The aim is to find the pressure at which the density of Li2Mg2CO (R3m) reaches 2.43 g/cm³, within 0.01 g/cm³. This is determined by calculations with MACE-MPA-0+D3(BJ) in MACE. Runs can be carried out at 0, 1.5, 3, 4.5 and 6 GPa and at no other settings.

An initial calculation at 0 GPa resulted in 2.29 g/cm³.

It is known that pressure raises the density. Because the current value is too low, 1.5 GPa was chosen next, and it yielded 2.33 g/cm³.

The step was too small. A run further along, at 3 GPa, resulted in 2.36 g/cm³.

A linear estimate from the last two results places the target near 6.5 GPa. The closest available setting is 6 GPa, which gave 2.43 g/cm³.

The required value of 2.43 g/cm³ is reproduced within the tolerance. No further settings were tried.